Our goal is a uniaxial stress of -1.9 GPa for CsLaNb2O7 (P4/mmm), within 0.4 GPa, and the setting we can change is the strain along [100] under uniaxial stress. We find it by running PBE calculations in VASP. Before we look for an answer, keep in mind that calculations can only be run at a fixed set of settings, namely -2, -1, +1 and +2 %.

To start, we run the calculation at -2 %. It gives -4.0 GPa.

Let us use what we know from physics. The current value is too low, and more stretching needs more tensile stress. That points us toward +1 %, and the calculation gives 1.9 GPa.

A linear estimate from the last two runs puts the target at about -0.9 %. The nearest setting we can use is -1 %, which gives -2.0 GPa.

Because this is within the tolerance, the search is finished after three runs.

The following table gathers the runs we have just walked through, from first to last.

| strain (%) | uniaxial stress (GPa) |
|---|---|
| -2 | -4.0 |
| 1 | 1.9 |
| -1 | -2.0 |